The aim is to find, among 14 crystals of space group Pa-3, a crystal whose formation energy is −1.25 eV/atom to within 0.06 eV/atom. Each candidate is calculated in turn with PBE using VASP.

Earlier calculations already give the volume per atom for every candidate, as listed here:

| candidate | volume per atom (Å³) |
|---|---|
| PdS2 | 17.583 |
| PtBi2 | 26.577 |
| BaSb2 | 47.241 |
| GaP | 19.182 |
| AuSb2 | 25.985 |
| SnS2O6 | 14.824 |
| WP2 | 17.400 |
| AgAs2 | 21.194 |
| GeO2 | 9.027 |
| GaHO2 | 7.768 |
| MgF2 | 10.421 |
| IrO2 | 9.995 |
| FeS2 | 13.154 |
| CoSb2 | 20.479 |

Among crystals of space group Pa-3, earlier results indicate that a larger volume per atom usually goes with a higher formation energy. That trend is used to guide the search.

The search begins with PtBi2, for which the formation energy is −0.23 eV/atom. As the result lies above the target, the search continues with SnS2O6, where the volume per atom is smaller at 14.824 Å³, and obtains −1.25 eV/atom. This is the one we were after, which ends the search after two runs.